**Locating the biaxial strain in the (111) plane at which FeSi (P2_13) reaches a target volume per atom**

Calculations with PBE in VASP determine at which biaxial strain in the (111) plane the volume per atom of FeSi (P2_13) comes to 11.005 Å³ within 0.020 Å³. The available settings are limited to -1, 0, +1 and +2 %.

The search begins at +2 %, which gives 11.324 Å³. So far the result is too high. From physics, stretching a crystal usually gives it more volume. This points to 0 %, and the run gives 10.999 Å³. This satisfies the tolerance, and the search concludes. An interpolation between the runs places exactly 11.005 Å³ at about +0.04 %.